Among 11 films with (11-20) faces, we look for one with an ionisation energy of 4.848 eV, within 0.050 eV. We calculate candidates one by one with PBE in GPAW 26.7.0. Before these calculations, we relax the crystal structures with PBEsol. The next table collects the band gap for each candidate, as found in earlier calculations.

| candidate | crystal structure | film | band gap (eV) |
|---|---|---|---|
| Pb2SeS(11-20) | P3m1 | 7.6 Å | 1.620 |
| In3Sb2P(11-20) | P3m1 | 4.5 Å | 1.387 |
| AlGaSbAs(11-20) | P3m1 | 6.3 Å | 0.498 |
| Zn2CdHgS4(11-20) | P3m1 | 5.9 Å | 2.075 |
| GeTe(11-20) | R3m | 8.3 Å | 0.660 |
| SrAlGeH(11-20) | P3m1 | 4.2 Å | 0.466 |
| Ga2SbAs(11-20) | R3m | 10.4 Å | 0.506 |
| Al2GaInP4(11-20) | P3m1 | 3.9 Å | 2.083 |
| AlInP2(11-20) | P3m1 | 8.0 Å | 1.795 |
| Al2SbAs(11-20) | R3m | 10.5 Å | 0.481 |
| InAlN2(11-20) | R3m | 4.9 Å | 0.549 |

The choice follows a trend seen in earlier results for films with (11-20) faces. Those with a larger band gap mostly have a higher ionisation energy.

Our first choice, Zn2CdHgS4(11-20), yields 6.014 eV. The value is too high. Next comes GeTe(11-20), whose band gap of 0.660 eV is smaller, and it gives 4.486 eV. We need a higher value, so we choose In3Sb2P(11-20), with a larger band gap of 1.387 eV. Its result is 4.822 eV. After three runs, In3Sb2P(11-20) reaches 4.822 eV and meets the target.